My question here is simple: what pressure brings the mean nearest-neighbour distance of Al5InN6 (P3m1) to 1.856 Å, give or take 0.003 Å? To find out, I ran CHGNet 0.3.0+D3(BJ) calculations in the chgnet package. The settings available to me were limited to 0, 5, 10, 15 and 20 GPa.

I began with 0 GPa, which gives 1.898 Å. So far the value was too high. It is well established that pressure usually brings the atoms closer together, so the next setting to try was 10 GPa, and it gave 1.869 Å. A straight line through the last two runs reaches the target at about 14.5 GPa. The nearest setting available is 15 GPa, and it gives 1.856 Å. That result lies within the tolerance, so three runs were all it took.

The table below lists every run I have just described, in the order in which I carried them out.

| pressure (GPa) | mean nearest-neighbour distance (Å) |
|---|---|
| 0 | 1.898 |
| 10 | 1.869 |
| 15 | 1.856 |